The question was at which biaxial strain in the (001) plane the minimum direct gap of K2Te (antifluorite) reached 2.60 eV, within 0.01 eV. It was answered with r2SCAN calculations in VASP. Runs were available for -2, -1, 0, +1 and +2 %, and only for these.

The search began at 0 %, which gave 2.64 eV. A second run was made at -2 %, because the value was too high and one run did not show the direction. This run gave 2.69 eV. The straight line through the last two points crossed the target at about +1.6 %. At +2 %, the nearest setting, the result was 2.54 eV. Since the results at 0 % and +2 % bracketed the target, the next run was at +1 %, which lies between them. The result was 2.59 eV. Since this met the target within the tolerance, the search was complete after four runs. Interpolation between the runs put exactly 2.60 eV at about +0.80 %.